We had 11 crystals of space group I-4m2 and wanted one with a maximum zone-centre phonon frequency without LO shift of 634.27 cm⁻¹, give or take 20.00 cm⁻¹. Each candidate took its own PBEsol calculation in Quantum ESPRESSO, one after the other. From earlier calculations we already had the bulk modulus of each candidate, listed below.

```
candidate  bulk modulus (GPa)
ZrHfO4                 188.13
Al5As3P2                77.55
Ga2InSb3                48.64
AlIn2N3                155.78
PdSiGe                 113.57
TaSi2C3                211.82
GaIn2Sb3                45.66
ZnCd2Te3                45.03
GaB2P3                 132.48
MgHg2Te3                39.66
Al2GaP2N               108.87
```

We relied on a trend from earlier results for crystals of space group I-4m2: a higher bulk modulus mostly came with a higher maximum zone-centre phonon frequency without LO shift. The first candidate was Ga2InSb3, and its maximum zone-centre phonon frequency without LO shift came out as 209.04 cm⁻¹. With the result below the target, we chose AlIn2N3, which had a higher bulk modulus at 155.78 GPa, and got 647.15 cm⁻¹. So this crystal was the one, and the search ended.